# Screening crystals of two elements for a given mean nearest-neighbour distance

We look for a mean nearest-neighbour distance of 2.59 Å, within 0.04 Å, among 12 crystals of two elements. Each candidate is calculated in turn with CHGNet 0.3.0 in the chgnet package.

For every candidate the mean atomic mass is known in advance. It is given in the table below.

| candidate | structure | mean atomic mass (u) |
|---|---|---|
| LaNi3 | R-3m | 78.7 |
| Si3Sn | R3m | 50.7 |
| CdO | wurtzite | 64.2 |
| VMn | CsCl type | 52.9 |
| TiS2 | rutile | 37.3 |
| LiPt | WC type | 101.0 |
| NiPd | WC type | 82.6 |
| SiO2 | P2_13 | 20.0 |
| TiO2 | P4_2/mnm | 26.6 |
| CuPt | P4/mmm | 129.3 |
| BaO2 | I4/mmm | 56.4 |
| CO2 | P3_121 | 14.7 |

Among crystals of two elements, a higher mean atomic mass has mostly gone with a larger mean nearest-neighbour distance in earlier results. The search uses this to pick candidates. Candidate 1 is CO2. The calculation gives 1.39 Å. Too low, so a higher mean atomic mass is wanted next. LiPt, with 101.0 u, gives 2.66 Å. Through the last two results a straight line suggests a mean atomic mass near 96.2 u. NiPd, at 82.6 u, is the nearest of the remaining candidates and gives 2.62 Å. NiPd comes out at 2.62 Å, close enough to 2.59 Å. In total three runs were needed.